### Candidates for a given estimated Vickers hardness among crystals of space group Cm

The question addressed is which of 10 crystals of space group Cm has an estimated Vickers hardness of 6.4 GPa, within 0.2 GPa. The estimated Vickers hardness is calculated one candidate at a time with PET-OMat-S in UPET 0.3.1. Earlier calculations provide the bulk modulus of every candidate, as shown below.

```
candidate,bulk modulus (GPa)
Al2Ga2Sb3As,50
In6SbAs5,45
Al4SbAsP2,68
Ga3SbAsP,56
Si9C,98
Ga2In3N5,134
Si3GeSn2,58
Si7GeSn4,58
Al8GaInAs10,64
Ga3In2Sb3As2,44
```

Among crystals of space group Cm, a higher bulk modulus has mostly been found together with a higher estimated Vickers hardness in earlier results. The choice of the next candidate is guided by this. A first calculation was made for Al8GaInAs10, giving 5.7 GPa. To bring the result up, a candidate with a higher bulk modulus is needed. The next calculation is for Al4SbAsP2, with a bulk modulus of 68 GPa, and gives 5.9 GPa. The value is too low. The search moves to a higher bulk modulus. For Si9C, with 98 GPa, the result is 9.9 GPa. At this stage the search is considered complete, with no crystal found. The results so far, read together with the search rule, point to a bulk modulus between 68 GPa and 98 GPa. No untried candidate is located in that range. Of all the results, the one for Al4SbAsP2 came closest, at 5.9 GPa. The total effort amounted to three runs.